We sought the pressure at which the volume per atom of Cs2AgSbI6 (P4/mmm) reaches 41.292 Å³, within 0.400 Å³, using PBE calculations in VASP 6.6.1. Within this study, runs can be made at 0, 2, 4 and 6 GPa and at no other setting.

A first calculation at 0 GPa results in 45.559 Å³. At this stage the result was too high. It is known that pressure lowers the volume per atom, so 4 GPa was chosen next, giving 38.466 Å³. At 2 GPa, the setting closest to the linear estimate of 2.4 GPa, the result is 41.091 Å³. This lies within the tolerance, and the search for 41.292 Å³ ended after three runs.